Which of 13 crystals that contain aluminium reaches a net spin moment per atom of 0.329 μB within 0.040 μB? We answer this by calculating each candidate in turn with WC in GPAW. The structures come from a prior relaxation with PBE.

From earlier calculations, the density of states near the Fermi level of each candidate is known:

| candidate | DOS within 0.2 eV of the Fermi level (states/eV per atom) |
|---|---|
| Al2CoNi2Pt (P4mm) | 0.85 |
| Al2TlCuO4 (P-6m2) | 0.17 |
| Al2CoRh (P4/mmm) | 0.35 |
| Mn4AlGaC4 (C2/m) | 0.67 |
| AlCoAg2 (Heusler) | 1.17 |
| MnAlNi (P6_3/mmc) | 0.66 |
| Mn4AlGaP4 (C2/m) | 0.86 |
| AlCoAgPt (P4mm) | 0.92 |
| AlFe3 (Fm-3m) | 0.89 |
| La2AlFeO6 (P4/mmm) | 0.27 |
| Mn4AlGaB4 (C2/m) | 0.57 |
| AlFe2B2 (Cmmm) | 0.43 |
| Mn3Al (Fm-3m) | 1.40 |

Earlier work on crystals that contain aluminium shows the net spin moment per atom mostly rising together with the density of states near the Fermi level, so candidates with a higher density of states near the Fermi level are expected to have a larger net spin moment per atom.

We begin with Al2CoNi2Pt, which gives 0.234 μB. Too low. The next candidate, AlCoAgPt, has a higher density of states near the Fermi level (0.92 states/eV per atom) and yields 0.297 μB. With this result the search finds its crystal and stops after two runs.